MnCo2Ni2Pt2Ru (P4/mmm): finding the biaxial strain in the (001) plane for a given density

For MnCo2Ni2Pt2Ru (P4/mmm), which biaxial strain in the (001) plane gives a density of 12.805 g/cm³, within 0.020 g/cm³? Each run is an r2SCAN calculation in the unnamed plane-wave code. Runs can be made only at -3.6, -2.4, -1.2 and 0 %. Settings in between cannot be run.

Start at -2.4 %. Result: 12.918 g/cm³. Because stretching a crystal usually lowers its density and the current value is too high, the next setting to try is 0 %. This yields 12.702 g/cm³. The last two runs define a straight line. It hits the target near -1.1 %. The run at -1.2 %, the nearest setting, gives 12.808 g/cm³. The target was 12.805 g/cm³. This result is within the tolerance, so the search ends.

For reference, all runs are shown below in order of execution.

| strain (%) | density (g/cm³) |
|---|---|
| -2.4 | 12.918 |
| 0 | 12.702 |
| -1.2 | 12.808 |